We wanted to find the share of Se replaced by Te at which GaSe (single layer) had a lattice parameter a of 3.92 Å, give or take 0.02 Å. For that we ran PBE in VASP. Only the settings 0, 33.3, 50, 83.3 and 100 % are admissible for the calculations.

The first run, at 50 %, gave 3.97 Å.

Since the result was too high and one run said nothing about the direction, the next run went at 33.3 %. It came out at 3.92 Å. That landed within the tolerance, which ended the search.